The task is to find, among 9 crystals that contain caesium, a crystal whose transverse speed of sound is 3.7 km/s within 0.1 km/s. The calculations use PET-MAD-S 1.6 in UPET. They are done one candidate at a time.

The following table lists the volume per atom of the candidates. All values come from earlier calculations.

| candidate | structure | volume per atom (Å³) |
|---|---|---|
| Cs2CdPbF6 | Fm-3m | 20.01 |
| Cs2PtH3F3 | Fmm2 | 19.57 |
| CsBr | rock salt | 48.90 |
| CsWN2F | P4/mmm | 14.36 |
| CsGeI2Br | P4/mmm | 39.18 |
| CsGeI2Cl | P4/mmm | 37.56 |
| CsLaZnTe3 | Cmcm | 39.46 |
| CsGeI2F | P4/mmm | 33.21 |
| CsSr2AsI2 | P-6m2 | 40.83 |

For crystals that contain caesium, volume per atom and transverse speed of sound tend to move in opposite directions. A larger volume per atom mostly means a lower transverse speed of sound. This trend steers the search. We start with CsLaZnTe3. The result is 1.3 km/s. The last result is too low. So the next candidate has a smaller volume per atom: Cs2PtH3F3, at 19.57 Å³. It gives 1.2 km/s. Cs2PtH3F3 did not behave as the rule of thumb predicts. Its result is further from the target. The volume per atom is only part of the picture. We are below the target. We pick a crystal with a smaller volume per atom. That is CsWN2F, with 14.36 Å³, and it gives 3.7 km/s. This crystal is the one sought. The search took three runs.